Calculations with PBEsol in VASP 6.6.1 were performed for one candidate at a time, to identify which of 11 films that contain tin has an ionisation energy of 7.95 eV within 0.10 eV. Earlier calculations give the following values of the mean nearest-neighbour distance for the candidates.

```
candidate           crystal structure                    film  mean nearest-neighbour distance (Å)
Zr3Sn2O10(100)                      –  9 Å, Sn at the surface                                 2.08
Sn2SeS(11-20)                    R-3m                   8.3 Å                                 2.67
SnPbTeSe(100)                  P4/nmm                   6.6 Å                                 2.80
HfSnO4(100)                      Cmmm                  13.5 Å                                 2.02
ZrSnS4(110)                      Imma                   5.1 Å                                 2.40
SnSe(110)                           –  8 Å, Se at the surface                                 2.77
GeSnSb2Te3Se2(010)                 Cm                  11.8 Å                                 2.71
GeSnO4(001)                   P-42_1m                   6.1 Å                                 1.82
Hf2Sn3O10(001)                      –  8 Å, Hf at the surface                                 1.99
TiSnO4(010)                      Cmmm                  10.0 Å                                 1.97
SnPbSe2(11-20)                   R-3m                   8.5 Å                                 2.79
```

Among films that contain tin, a larger mean nearest-neighbour distance has mostly gone with a lower ionisation energy in earlier results, and the selection was made accordingly.

The first candidate is SnPbSe2(11-20), with an ionisation energy of 4.58 eV.

To raise the result, a candidate with a smaller mean nearest-neighbour distance was selected: GeSnO4(001), with 1.82 Å. It gives 7.89 eV.

This crystal is the one sought, and the search ends after two runs.